We sought the strain along [110] under uniaxial stress at which the volume per atom of Si (diamond) reaches 20.338 Å³, within 0.030 Å³. The volume per atom was calculated with PBEsol in VASP 6.6.1. Only -2.4, -1.2, 0, +1.2 and +2.4 % are available as settings for the runs.

We started at 0 %. This gives 20.071 Å³.

It is known that stretching a crystal usually gives it more volume. The result so far was too low, so the next setting was +2.4 %. This gave 20.334 Å³.

The search stops here, since the result matches 20.338 Å³ within the tolerance.